Using PBE in Quantum ESPRESSO, we calculate the volume per atom of 9 crystals that contain magnesium one by one until one reaches 35.06 Å³ within 0.70 Å³. Known mean atomic masses of the candidates:

\begin{tabular}{lr}
\hline
candidate & mean atomic mass (u) \\
\hline
Mg2ZnCdO4 (R3m) & 36.30 \\
MgGeN2 (R3m) & 31.24 \\
MgCd4O5 (R-3m) & 55.39 \\
Mg3SeO2 (P-3m1) & 30.65 \\
CsMgBr3 (P6\_3/mmc) & 79.39 \\
MgMnSeS (Pmm2) & 47.57 \\
CaMg2Sb2 (P-3m1) & 66.44 \\
BaMg2P2 (P-3m1) & 49.58 \\
MgSnP2 (P3m1) & 51.24 \\
\hline
\end{tabular}

In earlier results for crystals that contain magnesium, the volume per atom is mostly larger where the mean atomic mass is higher. This is used to pick candidates. Mg3SeO2 comes first and gives 13.07 Å³. The result is below the target, so the next candidate has a higher mean atomic mass. CaMg2Sb2, at 66.44 u, gives 28.80 Å³. This is too low, so next is a crystal with a higher mean atomic mass: CsMgBr3, with 79.39 u. It gives 35.00 Å³. With the target, 35.06 Å³, met, this is the crystal sought. The search ends after three runs.